Finding the biaxial strain in the (001) plane that gives NbVN2 (Pmm2) a target mean nearest-neighbour distance

Here the goal is a mean nearest-neighbour distance of 2.143 Å for NbVN2 (Pmm2), to within 0.001 Å, by adjusting the biaxial strain in the (001) plane. I did the calculations with r2SCAN in the unnamed code. Keep in mind that I can only compute at 0, +0.75, +1.5 and +2.25 %.

At 0 % the first calculation gives 2.129 Å. The current value is too low. I went to +0.75 % because stretching a crystal usually moves its atoms apart, and that run returned 2.137 Å. A straight line through the last two runs reaches the target at about +1.31 %. The nearest setting I can use is +1.5 %, which gives 2.143 Å. Since this is within the tolerance, I ended the search here.